### Finding the strain along [100] under uniaxial stress that gives Li2ZnSeO (P4/mmm) a target volume per atom

We want to find the strain along [100] under uniaxial stress that brings the volume per atom of Li2ZnSeO (P4/mmm) to 13.37 Å³, give or take 0.01 Å³, using MACE-MPA-0 in MACE 0.3.16. Runs can be done at -1.2, 0, +1.2 and +2.4 %, but not at any setting in between or beyond.

Our starting point is 0 %, which gives 13.19 Å³. Physics helps here: stretching a crystal usually gives it more volume. As the current value is too low, we move to +1.2 %. The result is 13.28 Å³. A straight line through the last two runs reaches the target at about +2.4 %. The nearest available setting is +2.4 %, which gives 13.37 Å³. This lies within the tolerance, and we stop here after three runs.